Looking for the right minimum direct gap among crystals of space group Pm

Goal: find, among 10 crystals of space group Pm, a crystal with a minimum direct gap of 0.5 eV, within 0.1 eV. We run PBEsol in VASP 6.6.1 on one candidate at a time. Before any of this, the crystal structures were relaxed using PBE.

We already have the mean atomic mass for every candidate, listed below.

| candidate | mean atomic mass (u) |
|---|---|
| Si5GeN8 | 23.22 |
| Si7SnC8 | 25.71 |
| Ta2NbVO10 | 47.55 |
| MgZn7O8 | 38.12 |
| Al2GaInN4 | 36.82 |
| Al2In2CdHgO8 | 51.76 |
| Zr2As3PS12 | 45.72 |
| Si2GeSnO8 | 31.29 |
| ScAl2InCd2O8 | 40.47 |
| HfGe5N8 | 46.69 |

For crystals of space group Pm, a higher mean atomic mass has mostly gone with a smaller minimum direct gap in earlier results, so that's a useful guide here.

The first candidate is Ta2NbVO10, which gives 1.5 eV. Too high. Next is Al2In2CdHgO8, whose mean atomic mass is higher at 51.76 u, and it gives 0.5 eV. This one meets the target of 0.5 eV within the tolerance, which makes it the crystal we were after.